Target density of states near the Fermi level within crystals that contain zirconium

Sought among 14 crystals that contain zirconium: a density of states near the Fermi level of 0.343 states/eV per atom, within 0.030 states/eV per atom. Candidates are calculated one at a time with RPBE in SIESTA 5.4.2.

Earlier calculations give the volume per atom of each candidate:

| candidate | structure | volume per atom (Å³) |
|---|---|---|
| ZrTa | Cmmm | 20.6 |
| Zr2HfTiN4 | P4/mmm | 11.7 |
| Zr4Cu3Ir | P4/mmm | 18.0 |
| ZrWSi | Ima2 | 17.0 |
| ZrHfWC | P-6m2 | 16.8 |
| ZrH2 | I4/mmm | 9.4 |
| ZrNbSi2 | Pmmm | 17.3 |
| Zr2Cu | I4/mmm | 20.0 |
| ZrMoN2 | P-3m1 | 11.3 |
| ZrCrF6 | Fm-3m | 18.1 |
| ZrVSiGe | Pm | 16.8 |
| ZrHfCo4Si4 | Cmmm | 13.7 |
| Zr2Ag | I4/mmm | 22.1 |
| ZrTi2N2O | I4mm | 10.9 |

In earlier results for crystals that contain zirconium, volumes per atom and densities of states near the Fermi level mostly rise together: a larger volume per atom usually means a higher density of states near the Fermi level. This guides the choice.

The first candidate, Zr2Cu, gives 0.618 states/eV per atom. Above the target, so a smaller volume per atom is tried next. ZrWSi, at 17.0 Å³, gives 0.576 states/eV per atom. The value is above the target, so the next candidate has a smaller volume per atom. This is ZrHfCo4Si4 (13.7 Å³), which gives 0.565 states/eV per atom. The result is too high, which points to a smaller volume per atom. The next candidate is therefore ZrMoN2, with a volume per atom of 11.3 Å³, and it gives 0.332 states/eV per atom. This crystal is the one looked for, and the search ends here.